Target: a bulk modulus of 93.87 GPa, within 3.00 GPa, for Sn (diamond). Setting varied: share of Sn replaced by Si. Method: PBEsol in VASP 6.6.1. No setting other than 0, 12.5, 62.5, 75 and 100 % can be run.

Starting at 12.5 %, the value is 45.58 GPa. The value lies below the target. With one point the direction is unknown, so a second run follows at 62.5 %, giving 68.20 GPa. Right direction, not far enough. The run at 100 % gives 93.72 GPa. The result lies close enough to 93.87 GPa, within the tolerance, and the search is complete.